We seek a crystal among 12 crystals that contain silicon with a minimum direct gap of 2.958 eV, within 0.100 eV. The minimum direct gap is computed for one candidate at a time. The calculations use PBEsol in GPAW.

For every candidate, the mean atomic mass is already known. It is listed below.

| candidate | structure | mean atomic mass (u) |
|---|---|---|
| Si3C3N8 | Pm | 16.6 |
| Si3CO8 | C2/m | 18.7 |
| Si3Ge | Imm2 | 39.2 |
| Zn3In2Si3N8 | Pm | 38.9 |
| HfSiO4 | P-4m2 | 45.1 |
| Si2Ge3Sn | Imm2 | 65.5 |
| Si7Ge | P3m1 | 33.7 |
| Si2GeSnO8 | P2 | 31.3 |
| Na2Si2Se5 | Cmcm | 55.2 |
| Si5Ge | I-4m2 | 35.5 |
| HfSi5N8 | I-4 | 30.8 |
| SiO2 | Cmce | 20.0 |

Among crystals that contain silicon, a higher mean atomic mass mostly goes with a smaller minimum direct gap. Earlier results show this. We use it to pick the next candidate.

The first calculation is for Si3CO8. It yields 3.114 eV. The value is too high. We choose SiO2, whose mean atomic mass is higher, at 20.0 u. It returns 5.504 eV. This result of SiO2 runs against the guide. So the mean atomic mass is not the only thing that counts. We go on with the search. As the value exceeds the target, a candidate with a higher mean atomic mass is chosen, namely HfSiO4 (45.1 u), which yields 2.211 eV. Draw a straight line through the last two points. It meets the target near a mean atomic mass of 39.4 u. Si3Ge is closest, at 39.2 u, and yields 0.519 eV. The value for Si3Ge moved further from the target. The tendency with mean atomic mass does not hold here. The search proceeds. Since the value is too low, HfSi5N8 follows, with its lower mean atomic mass of 30.8 u. The result is 3.414 eV. The last two results define a straight line. It reaches the target at a mean atomic mass of roughly 32.1 u. The nearest candidate left is Si2GeSnO8, at 31.3 u, which gives 2.930 eV. This crystal is the one we were looking for. The search ends.